Calculations with PBEsol, run in Quantum ESPRESSO, are used to locate the thickness of a film with (010) faces at which the minimum direct gap of Zn4SeS3 (Cm) comes to 2.430 eV, with a tolerance of 0.030 eV. Calculations are available at 3.8, 5.8, 7.7 and 9.6 Å and at no other settings.

We begin at 5.8 Å, where the calculation yields 2.642 eV.

Because one result cannot indicate the direction, and this one lies above the target, a second point at 9.6 Å is calculated. It comes out at 2.414 eV. Since this falls within the tolerance, the search is complete.